**Tuning the strain normal to the plane of WMoN2 (P3m1) by biaxial strain in the (10-10) plane**

At what biaxial strain in the (10-10) plane would the strain normal to the plane of WMoN2 (P3m1) reach -3.2 %, within 0.4 %? Calculations with LDA in VASP were used to find out. Only a fixed set of settings was available for the simulations: -3, -1.5, +1.5 and +3 %.

At +1.5 %, the starting point, the result was -1.8 %. With the current value too high, the search drew on a basic fact: a crystal that is stretched in a plane usually gets thinner across it. Following it, the next run was made at +3 % and gave -3.4 %. This result fell within the tolerance, so no further runs were needed. In all, the search took two runs. Interpolating between the runs, exactly -3.2 % would have been reached at about +2.81 %.